**On the pressure required for a given lattice parameter b of AlW2N3 (Immm)**

The question is at which pressure the lattice parameter b of AlW2N3 (Immm) reaches 4.1027 Å, within 0.0020 Å. I approached it with PBEsol calculations in VASP. No settings other than 0, 4, 8, 12 and 16 GPa can be used for the runs.

At 0 GPa, the calculation gives 4.1493 Å. At this point the result is too high. It is known that pressure usually shortens the lattice parameters, so the search moves to 8 GPa. This gives 4.1257 Å. Drawing a straight line through the two most recent points puts the target near 15.8 GPa, so the next run is at 16 GPa, the closest setting available, and it yields 4.1037 Å. This agrees with 4.1027 Å within the tolerance, so no further runs are needed.

Below is a summary of every run mentioned above, listed in the order in which it was made.

| pressure (GPa) | b (Å) |
|---|---|
| 0 | 4.1493 |
| 8 | 4.1257 |
| 16 | 4.1037 |